It is to be determined at which strain along [100] under uniaxial stress the transverse strain of TaNbN2 (Amm2) is 0.200 %, with a tolerance of 0.020 %. r2SCAN calculations in VASP are used for this. The choice of setting is confined to -1, -0.5, +0.5 and +1 %, as runs cannot be performed anywhere else.

A first run was made at +0.5 %, giving −0.093 %.

It is known that a crystal that is stretched in one direction usually shrinks across it. As the current value is too low, −1 % is chosen for the next run, and a value of 0.195 % is obtained. The result lies within the tolerance of the target, and no further runs are made. In total, two runs were required.